# Searching among films that contain arsenic for a crystal with a chosen ionisation energy

This search looks among 13 films that contain arsenic for an ionisation energy of 4.814 eV within 0.090 eV. Each candidate is calculated in turn with PBEsol in the unnamed plane-wave code.

Listed here is mean nearest-neighbour distance for the candidates, as found in earlier calculations.

| candidate | crystal structure | film | mean nearest-neighbour distance (Å) |
|---|---|---|---|
| Sr2ZnAsP(110) | Cmc2_1 | 8.2 Å | 2.572 |
| In3AsPN(11-20) | P3m1 | 4.0 Å | 2.299 |
| AlGa4As5(11-20) | R3m | 6.0 Å | 2.443 |
| GaInBiAs(11-20) | R3m | 8.8 Å | 2.561 |
| Ga2In3As3P2(11-20) | R3m | 6.2 Å | 2.467 |
| Al2Ga3Sb4As(100) | Imm2 | 4.3 Å | 2.554 |
| KHgAs(11-20) | P6_3/mmc | 4.5 Å | 2.729 |
| Ga3InSbAs3(010) | Cm | 6.2 Å | 2.497 |
| Al2GaInSbAs3(010) | Cm | 4.2 Å | 2.458 |
| In3SbAsP(100) | Imm2 | 4.4 Å | 2.575 |
| GaInAs2(11-20) | R3m | 8.3 Å | 2.486 |
| In6SbAs2P3(10-10) | P31m | 12.8 Å | 2.566 |
| In5As3N2(11-20) | R3m | 7.9 Å | 2.316 |

Guiding the choice is a rule from earlier results for films that contain arsenic: as mean nearest-neighbour distance rises, ionisation energy mostly falls. A first calculation on Ga3InSbAs3(010) yields 4.926 eV. Since the result is above the target, Al2Ga3Sb4As(100) is chosen next for its larger mean nearest-neighbour distance of 2.554 Å. Its result is 4.937 eV. Contrary to the rule of thumb, the value for Al2Ga3Sb4As(100) lies further off, so mean nearest-neighbour distance does not settle everything. The search goes on from here. Since the result is too high, In3SbAsP(100) is chosen next for its larger mean nearest-neighbour distance of 2.575 Å, and it gives 4.784 eV. The search is complete after three runs, since this crystal meets the target.